# Identifying a crystal with a set electron affinity among single layers

We seek, among 10 single layers, a crystal whose electron affinity equals 5.13 eV to within 0.07 eV. Each candidate is computed in turn with HSE03 in VASP. All structures had previously been relaxed at the PBE+D3(BJ) level. Earlier calculations give the band gap of each candidate, as listed below.

| candidate | band gap (eV) |
|---|---|
| HfNCl | 3.059 |
| PbI2 | 3.147 |
| WSe2 | 2.044 |
| BiSbTe3 | 1.069 |
| InTe | 2.129 |
| SnSe2 | 1.234 |
| GeSn3Se8 | 0.873 |
| GeSnSe2S2 | 0.749 |
| HfIN | 1.593 |
| Sb2Te3 | 1.062 |

Among single layers, a larger band gap has mostly gone with a smaller electron affinity in earlier results. The choice of candidates follows this trend.

First in line is GeSn3Se8, with an electron affinity of 5.39 eV.

Next is SnSe2, whose band gap of 1.234 eV is larger. Its result is 5.15 eV.

Since this agrees with the target of 5.13 eV, the search ends with this crystal.